The task is to find, among 11 crystals that contain silicon, a crystal whose Debye temperature is 383.64 K, within 9.00 K. Each candidate is calculated in turn with HSE06 as implemented in the unnamed code.

As a guide, the known values of the mean atomic mass are listed below for each candidate.

```
candidate              mean atomic mass (u)
NiSi (Pnma)                            43.4
PtSi2 (Pnnm)                           83.8
Nb2CuSi2 (Immm)                        61.1
Mg3ZnSi2 (Pn-3m)                       32.4
Zn2CdCo6Si3 (Cmmm)                     56.8
BaAuSi2Ge (I4mm)                       92.6
Zn3SiGe2P6 (C2)                        46.3
CoPtSi (half-Heusler)                  94.0
VMoSi2C4 (P3m1)                        31.4
Zn3Si2GeP6 (C2)                        42.6
ZnSiSbAs (I2_12_12_1)                  72.5
```

Earlier results for crystals that contain silicon show that those with a higher mean atomic mass mostly have a lower Debye temperature. This tendency guides the choice among the candidates. We start with Zn3SiGe2P6, which gives 458.38 K. With the result above the target, we continue with Nb2CuSi2, whose mean atomic mass is higher at 61.1 u. It gives 545.39 K. The calculation for Nb2CuSi2 does not follow the rule of thumb, since the result moves away from the target. Other factors besides the mean atomic mass matter, so we continue. Since the result is too high, the next candidate should have a higher mean atomic mass. We choose CoPtSi, with 94.0 u, and obtain 385.25 K. This crystal is therefore the one that was sought, and the search ends after three runs.